10 crystals of three elements are candidates. Goal: minimum direct gap 1.485 eV within 0.080 eV. The minimum direct gap of each is computed in turn with PBE in GPAW 26.7.0. Structures: relaxed with PBEsol prior to these calculations.

For each candidate the mean atomic mass is known in advance:

| candidate | mean atomic mass (u) |
|---|---|
| AlGa7As8 (P-4m2) | 70 |
| Cd3Te2Se (P3m1) | 112 |
| TlSnF3 (cubic perovskite) | 76 |
| GaAlN2 (Pmc2_1) | 31 |
| HfSn3O6 (P4/mmm) | 63 |
| Ga2InP3 (Imm2) | 58 |
| YVO4 (I4_1/a) | 34 |
| GaInP2 (R3m) | 62 |
| CaTiO3 (cubic perovskite) | 27 |
| HfTiO4 (P4/mmm) | 48 |

For crystals of three elements, earlier results indicate that minimum direct gaps mostly fall as mean atomic masses rise. Candidates are chosen accordingly.

The search begins with Ga2InP3, which gives 1.348 eV.

The value is too low. HfTiO4, with a lower mean atomic mass of 48 u, comes next and gives 1.457 eV.

This crystal is the one sought. Search complete.